# Searching crystals of three elements for a given volume per atom

The aim is a crystal with a volume per atom of 10.97 Å³, within 0.70 Å³, chosen from 9 crystals of three elements. Candidates are calculated one by one with PBEsol in GPAW 26.7.0.

For every candidate the mean atomic mass is known in advance, as the following table shows.

| candidate | mean atomic mass (u) |
|---|---|
| B4PN3 (P-43m) | 14.53 |
| LuTiB4 (Immm) | 44.35 |
| Al4Sb3As (P-43m) | 68.52 |
| AuPdSn2 (P3m1) | 135.20 |
| Zr5ZnPb3 (P6_3/mcm) | 127.01 |
| In2Co3S2 (R-3m) | 67.22 |
| ZnPbTe2 (R-3m) | 131.94 |
| HfTaN2 (P6_3/mmc) | 96.86 |
| AlAuO2 (P6_3/mmc) | 63.99 |

Within crystals of three elements, earlier results point to a trend: the mean atomic mass and the volume per atom mostly increase together. I choose the next candidate with this in mind. I start with LuTiB4, whose volume per atom comes out at 9.61 Å³. The value falls short, so I look for a higher mean atomic mass and pick AlAuO2, at 63.99 u. Its result is 11.23 Å³. That is within the tolerance, so this is the crystal I was looking for.